### Which biaxial strain in the (010) plane puts the strain normal to the plane of GaIn3As2P2 (Cm) where we want it

At what biaxial strain in the (010) plane does GaIn3As2P2 (Cm) reach a strain normal to the plane of 0.78 %, to within 0.10 %? Calculations with PBE in VASP 6.6.1 can settle this. You can't pick an arbitrary value here. Runs are possible only at -1.6, -0.8, +0.8 and +1.6 %.

At -0.8 % the result is 0.53 %. At this point the result is too low. The physics helps here: a crystal that is stretched in a plane usually gets thinner across it. So -1.6 % is the sensible next step, and it returns 1.10 %. So the search finishes without a setting that works. The target 0.78 % lies between the values for the adjacent settings -1.6 % and -0.8 %, and neither is within tolerance. -0.8 % is the nearer of the two at 0.53 %. Drawing a straight line between them gives an estimate of about -1.15 %.